**A search of crystals of four elements for a prescribed band gap**

For 9 crystals of four elements, the band gap is not yet known. The crystal that reaches 3.280 eV, within 0.080 eV, is located by calculating the candidates successively with LDA in GPAW 26.7.0. The crystal structures had previously been relaxed with r2SCAN, and these calculations were made on the relaxed structures.

As a guide, the table below gives the mean atomic mass, which is known for every candidate:

| candidate | structure | mean atomic mass (u) |
|---|---|---|
| NaLaSn2O6 | P4/mmm | 49.5 |
| AlAgTeS | I2_12_12_1 | 73.6 |
| IrPbAsP | P3m1 | 126.3 |
| NaSrInHg | P4/nmm | 106.5 |
| Si2GeSnO8 | P3 | 31.3 |
| AlAg2BS4 | I-4 | 47.7 |
| Hf6FeTeS | P-6 | 142.9 |
| NaLaSn2O6 | I-42m | 49.5 |
| ZrMoSiC | R3m | 56.8 |

Among crystals of four elements, a higher mean atomic mass has generally gone together with a smaller band gap in earlier results, and the search makes use of this.

1. ZrMoSiC is calculated first and gives 0.000 eV.
2. Since the value is too low, Si2GeSnO8 is calculated next, its mean atomic mass (31.3 u) being lower. The result is 3.327 eV.

Since this result is within the tolerance, the crystal in question is the one looked for.